Calculations with PBEsol in VASP 6.6.1 determine the strain along [0001] under uniaxial stress at which the volume per atom of Be2Fe (P6_3/mmc) comes to 8.27 Å³, within 0.01 Å³. Calculations are available only at -2.25, -1.5, -0.75 and 0 %.

First run: 0 %, with 8.30 Å³.

Because stretching a crystal usually gives it more volume, a value that is too high calls for a move to -1.5 %. That setting gives 8.21 Å³.

The last two runs, joined by a straight line, reach the target at about -0.50 %. The run at -0.75 %, the nearest setting, yields 8.25 Å³.

The search ends without a match. Settings -0.75 % and 0 % are neighbours whose results bracket 8.27 Å³, yet both fall outside the tolerance. Closest is -0.75 %, at 8.25 Å³, and a straight line between the two results meets the target near -0.45 %.